Sc2GaInN4 (P2_1/m): biaxial strain in the (001) plane required for a given minimum direct gap

At which biaxial strain in the (001) plane does the minimum direct gap of Sc2GaInN4 (P2_1/m) come to 1.232 eV, within 0.006 eV? This is determined by calculations with PBEsol in VASP 6.6.1. Only -2.4, -1.6, -0.8 and 0 % are available as settings for the runs.

The initial calculation is made at 0 % and returns 1.353 eV. Setting -1.6 % was chosen next. The first run, at the end of the available range, had given a value above the target, which leaves only settings on one side. The run with -1.6 % gives 1.278 eV.

A straight line through the last two runs reaches the target at about -2.58 %. The nearest available setting, -2.4 %, gives 1.234 eV. -2.4 % gives 1.234 eV, which is within tolerance. The search is complete after three runs.